Volume per atom of W2MoSe3S3 (Cm) as a function of biaxial strain in the (001) plane

W2MoSe3S3 (Cm): the biaxial strain in the (001) plane that gives a volume per atom of 18.29 Å³ within 0.04 Å³ is sought. Each run uses PBE+D3(BJ) in VASP 6.6.1. Runs are possible only at -1.5, -0.75, 0, +0.75 and +1.5 %.

The first calculation, at 0 %, returns 18.67 Å³. As stretching a crystal usually gives it more volume, a value that is too high calls for a step toward −1.5 %. That run gives 18.28 Å³. This result is close enough to 18.29 Å³, and the search ends.